Search for a target volume per atom among crystals of four elements

The search seeks, among 11 crystals of four elements, one with a volume per atom of 10.12 Å³ to within 0.70 Å³, calculating each candidate in turn with LDA in CP2K. The candidates, with their known mean atomic mass:

| candidate | mean atomic mass (u) |
|---|---|
| AlGa2In3As6 (Cm) | 80 |
| CdAgAsO4 (Cmcm) | 51 |
| GeSb2Te3S (R3m) | 104 |
| Sc3Ga2InN6 (C2) | 39 |
| Al3SbAsP (P3m1) | 51 |
| Zn2SiGeAs4 (Pc) | 66 |
| Al2GaCu3O6 (C2/m) | 34 |
| Al4Te2SeS (P31m) | 59 |
| Mg2ZnCuO4 (P4/mmm) | 30 |
| SnPbTeSe (P2_1/m) | 133 |
| Cs2YAgCl6 (Fm-3m) | 68 |

Among crystals of four elements, a higher mean atomic mass has mostly gone with a larger volume per atom in earlier results. The choice of candidates follows this rule. Calculation begins with Cs2YAgCl6, whose volume per atom is 28.05 Å³. Too high, so the search turns to a lower mean atomic mass, choosing Mg2ZnCuO4 (30 u), which gives 9.22 Å³. The last two results, joined by a straight line, point to a mean atomic mass near 32 u. Among those left, Al2GaCu3O6 at 34 u is closest, and it gives 9.99 Å³. This crystal is therefore the one sought, and the search ends.